Task: among 10 crystals of space group Pmm2, locate one whose mean nearest-neighbour distance lies within 0.0300 Å of 2.0838 Å. Each candidate gets its own MACE-MPA-0+D3(BJ) calculation in MACE. The mean atomic mass is already known for every candidate:

```
candidate   mean atomic mass (u)
TiZnCl2O2                     36
In4BiSbP2                    106
ZrTiSn2O6                     47
Al2In2Sb3P                    85
CdHgTeSe                     130
Al2In2As3P                    67
ZrGePb2O6                     67
ZrTiN2Cl2                     40
Al2In2Bi3P                   118
SrHf2PbO6                     75
```

Earlier results for crystals of space group Pmm2 show that those with a higher mean atomic mass mostly have a larger mean nearest-neighbour distance. This guides the choice of candidates.

ZrTiN2Cl2 goes first, with a mean nearest-neighbour distance of 2.2121 Å.

The result lies above the target. Next is TiZnCl2O2, whose mean atomic mass is lower (36 u), and it yields 2.1016 Å.

TiZnCl2O2 yields 2.1016 Å, close enough to 2.0838 Å. Done after two runs.